This section describes a search among 12 crystals of space group Imm2 for an effective hole mass of 0.518 mₑ, with a tolerance of 0.060 mₑ. Calculations are performed with r2SCAN in the unnamed plane-wave code, one candidate at a time. Earlier calculations provide the band gap for each candidate. These values are collected below.

```
candidate       band gap (eV)
In5As2P3                0.568
Cd3TeSeS                0.957
Ga5As2P3                1.641
YScGaN3                 1.343
Si2GeSnO8               3.551
Al5As2P3                1.674
Hf2SiSnO8               3.256
Zr3Mn3Ir3Si2Ge          0.953
ZnCd4Te5                1.219
CaHf2PbO6               3.828
BeHg2S3                 0.896
Al2GaSb2As              0.842
```

In earlier results for crystals of space group Imm2, the effective hole mass is mostly larger when the band gap is larger. The selection of candidates is based on this.

For Al2GaSb2As, the first candidate, the calculated effective hole mass is 0.166 mₑ.

The last result falls short of the target. A candidate with a larger band gap is therefore calculated: YScGaN3 (1.343 eV), which yields 0.513 mₑ.

With this result inside the tolerance, the crystal is identified as the one sought, after two runs.